Which of these 12 films with (010) faces has an electron affinity of 4.00 eV, to within 0.04 eV? We find out by calculating candidates one after another with r2SCAN in the unnamed code. We did not relax the structures in this step. That had already been done with PBE. From earlier calculations, the candidates have the following values of band gap:

| candidate | crystal structure | film | band gap (eV) |
|---|---|---|---|
| Na3ScCl6(010) | P2_1/c | 14.4 Å | 3.79 |
| In5As2P3(010) | Cm | 8.6 Å | 1.34 |
| ScAlGaN3(010) | C2/c | 13.9 Å | 1.68 |
| Cd2HgTe2Se(010) | Imm2 | 9.2 Å | 1.27 |
| Ag4GeCS6(010) | Cm | 11.8 Å | 0.89 |
| Mg3Zn4Co2O9(010) | – | 15 Å, Co at the surface | 0.74 |
| Ta2O5(010) | Pmmn | 19.7 Å | 1.55 |
| Cd5Te4Se(010) | R3m | 9.3 Å | 1.73 |
| ZnCd3Se2S2(010) | Cm | 10.4 Å | 1.87 |
| K2Au2GeSe4(010) | – | 10 Å, Se at the surface | 1.74 |
| Mg3Zn4Cd2O9(010) | – | 15 Å, Cd at the surface | 1.30 |
| AlGaIn3As3N2(010) | Cm | 7.8 Å | 1.01 |

Earlier results for films with (010) faces show that a larger band gap mostly goes with a smaller electron affinity. We use that to guide the choice.

We start with ScAlGaN3(010). Its electron affinity is 2.63 eV. The result is below target, so a smaller band gap is called for. Mg3Zn4Co2O9(010) has 0.74 eV and comes out at 4.57 eV. A linear estimate from the last two points lands at about 1.02 eV for band gap. The closest remaining candidate is AlGaIn3As3N2(010) (1.01 eV), which gives 4.24 eV. From the last two runs, a linear estimate suggests a band gap near 1.21 eV. Cd2HgTe2Se(010) is closest among the rest at 1.27 eV, and it comes out at 4.22 eV. The result is above target, so a larger band gap is called for. In5As2P3(010) has 1.34 eV and comes out at 4.00 eV. So this is the one, and the search ends here.